Goal: find the pressure that brings the lattice parameter c of YNi2B2C (I4/mmm) to 10.14 Å, give or take 0.01 Å. Method: PBEsol, code: VASP 6.6.1. Runs are possible only at 0, 5, 10 and 15 GPa.

We start at 0 GPa and get 10.30 Å. The value so far is too high. Since pressure usually shortens the lattice parameters, the next setting to try is 10 GPa, which gives 10.14 Å. That is within the tolerance, so the search ends here.